# Minimum direct gap among crystals that contain indium

For 9 crystals that contain indium, the minimum direct gap is calculated successively with r2SCAN in GPAW until one is found with a value of 2.068 eV, within 0.080 eV. For all candidates, the mean atomic mass is available beforehand and appears in the table that follows.

| candidate | mean atomic mass (u) |
|---|---|
| AlGa2In3Sb6 (Cm) | 103 |
| In6Se7 (P2_1/m) | 96 |
| AlIn5Sb2As4 (Pmm2) | 95 |
| In2B3As5 (Imm2) | 64 |
| Al5InAs5P (Cm) | 55 |
| InAlN2 (Pna2_1) | 42 |
| Sr2NbInO6 (Fm-3m) | 48 |
| In2TeS2 (I4_1md) | 84 |
| AlIn3N4 (Pc) | 53 |

Earlier results for crystals that contain indium show that those with a higher mean atomic mass mostly have a smaller minimum direct gap, and this tendency guides the choice of candidates. The first candidate is Al5InAs5P, and its minimum direct gap comes out at 1.879 eV. Since the value falls short of the target, the search turns to a crystal with a lower mean atomic mass, namely AlIn3N4 (53 u). The result is 0.797 eV. Against the expectation from the rule of thumb, AlIn3N4 gives a value further from the target. The mean atomic mass is therefore not the sole factor, and the search proceeds. As the result is too low, InAlN2 is chosen next, its mean atomic mass of 42 u being lower. It produces 2.058 eV. Accordingly, this is the crystal sought, and no further candidates need to be examined.